The question addressed here is which of 17 crystals that contain niobium reaches a volume per atom of 14.4 Å³, allowing a deviation of 0.3 Å³. Candidates were calculated singly with r2SCAN in VASP.

The mean atomic mass is available for all candidates and is tabulated here.

```json
[
  {"candidate": "Nb5Co4W (P4/mmm)", "mean atomic mass (u)": 88.4},
  {"candidate": "TaNb2P3 (I4/mmm)", "mean atomic mass (u)": 76.6},
  {"candidate": "NbW (Cmme)", "mean atomic mass (u)": 138.4},
  {"candidate": "Nb2PtIrW4 (Pm)", "mean atomic mass (u)": 163.6},
  {"candidate": "TaNb2BiO10 (Amm2)", "mean atomic mass (u)": 52.6},
  {"candidate": "HfNb3O8 (R-3m)", "mean atomic mass (u)": 48.8},
  {"candidate": "Nb3Ag4 (I4/mmm)", "mean atomic mass (u)": 101.5},
  {"candidate": "ZrNb3C4 (Pmmm)", "mean atomic mass (u)": 52.2},
  {"candidate": "Nb12Bi3Sb (Fm-3)", "mean atomic mass (u)": 116.5},
  {"candidate": "TiNbO4 (Cm)", "mean atomic mass (u)": 34.1},
  {"candidate": "Nb2AlC (P6_3/mmc)", "mean atomic mass (u)": 56.2},
  {"candidate": "NbPt2Mo (Pmm2)", "mean atomic mass (u)": 144.8},
  {"candidate": "Ta2Nb2CN3 (Cm)", "mean atomic mass (u)": 75.2},
  {"candidate": "Ta3NbSiC3 (Immm)", "mean atomic mass (u)": 87.5},
  {"candidate": "ZrHf3NbC3N2 (Imm2)", "mean atomic mass (u)": 78.4},
  {"candidate": "TaNb2WO8 (Cmm2)", "mean atomic mass (u)": 56.5},
  {"candidate": "NbTlPt (half-Heusler)", "mean atomic mass (u)": 164.1}
]
```

Earlier results for crystals that contain niobium show that those with a higher mean atomic mass mostly have a larger volume per atom. This tendency guides the choice of the next candidate.

The value obtained for TaNb2WO8, the starting candidate, is 11.7 Å³. The value lies below the target. Nb5Co4W, whose mean atomic mass is higher at 88.4 u, is therefore calculated next and gives 14.6 Å³. Since the value is within the tolerance, this crystal is identified as the one sought, and no further candidates need to be examined.